This search looks for the strain along [001] under uniaxial stress that gives FeNi (C2/m) a transverse strain of 0.35 %, within 0.05 %. All runs use PBE in VASP. The available settings are -1.6, -0.8, +0.8 and +1.6 %. No others can be run.

The search starts at +0.8 %, which gives -0.22 %. A crystal that is stretched in one direction usually shrinks across it. The value so far is too low. So -1.6 % is tried next. It gives 0.49 %. Drawing a straight line through the two latest runs points to about -1.13 %. So the next run is at -0.8 %, which gives 0.24 %. -1.6 % and -0.8 % are adjacent settings. Their results bracket the target of 0.35 %. Neither lies within the tolerance. The nearer one is -0.8 %, giving 0.24 %. The target would be reached at about -1.15 % on a straight line between them.